The task is to find the biaxial strain in the (0001) plane that brings the density of In3Te2S (P-3m1) to 6.13 g/cm³, within 0.01 g/cm³. Each run uses PBE in VASP 6.6.1. Runs are possible at -1.5, -0.75, 0, +0.75 and +1.5 % only.

A first run at 0 % returns 6.15 g/cm³. So far the result is too high, and stretching a crystal usually lowers its density. The next run therefore uses +1.5 % and yields 6.09 g/cm³. A straight line through the two latest results meets the target near +0.50 %. The closest available setting is +0.75 %, which gives 6.12 g/cm³. This lies within the tolerance, so the search stops here.